This search looks for a band gap of 0.47 eV, within 0.05 eV, among 11 crystals of space group P3m1 that contain arsenic. Each candidate is calculated in turn, using PBEsol+D3(BJ) in GPAW. Structure relaxation was done with PBEsol prior to the calculations listed here. Each candidate's mean atomic mass is already known. It is listed below.

| candidate | mean atomic mass (u) |
|---|---|
| Al2GaAs2P | 50.8 |
| Al2InAs3 | 65.6 |
| Al3AsP2 | 36.3 |
| Ga3As2N | 62.2 |
| CaMg2BiAs | 74.5 |
| Al3SbAs2 | 58.8 |
| MgSiAs2 | 50.6 |
| Al2InSb2As | 81.2 |
| Ga2AsP | 61.3 |
| Ga3SbAs2 | 80.1 |
| In3SbAs2 | 102.7 |

In earlier results for crystals of space group P3m1 that contain arsenic, the mean atomic mass and the band gap mostly move in opposite directions. A higher mean atomic mass points to a smaller band gap. This guides the search.

We start with Al3AsP2. It gives 1.25 eV. Above the target, so we move to a higher mean atomic mass. Al2InAs3 has 65.6 u and gives 0.80 eV. Linear estimate: a mean atomic mass of about 87.1 u. Nearest remaining candidate: Al2InSb2As (81.2 u). Result: 0.23 eV. The last two results give a linear estimate: a mean atomic mass of about 74.6 u. Of the candidates left, CaMg2BiAs is closest, at 74.5 u. It gives 0.47 eV. This crystal meets the target of 0.47 eV. The search ends here.